My aim was to find the share of N replaced by P for which the lattice parameter b of YAl3N4 (Cm) comes to 3.95 Å with an accuracy of 0.01 Å. I did this with PBEsol in VASP. Only 0, 25, 50, 75 and 100 % could be used as settings in my runs.

For a starting point I chose 25 %. This gave 3.43 Å.

The first result was too low. To see which direction would bring it up, I also calculated at 0 % and got 3.27 Å.

Since the value moved away from the target, I turned around and tried 50 %, which gave 3.61 Å.

That step was in the right direction, though not large enough, so I kept going to 75 %. There I got 3.92 Å.

I had moved in the right direction but was still short of the target, so my next run was at 100 %, further along. The result was 3.97 Å.

So the search ended here. The settings 75 % and 100 % are next to each other, and their results bracket 3.95 Å without either being close enough. I report 100 % as the closest, with 3.97 Å. Drawing a straight line between the two results, I estimate that the target would be reached at about 90 %.